Pressure as a handle on the density of MnBrN (P-6m2)

The question here is which pressure brings the density of MnBrN (P-6m2) to 4.591 g/cm³, with a tolerance of 0.020 g/cm³. The runs were done with rVV10 in the unnamed code. Only the settings 0, 1, 2, 3 and 4 GPa are available for runs.

We start at 0 GPa and obtain 4.372 g/cm³. So far the result is too low, and pressure raises the density. That points to 2 GPa as the next setting. It gives 4.602 g/cm³. This result is close enough to 4.591 g/cm³, so we stop here.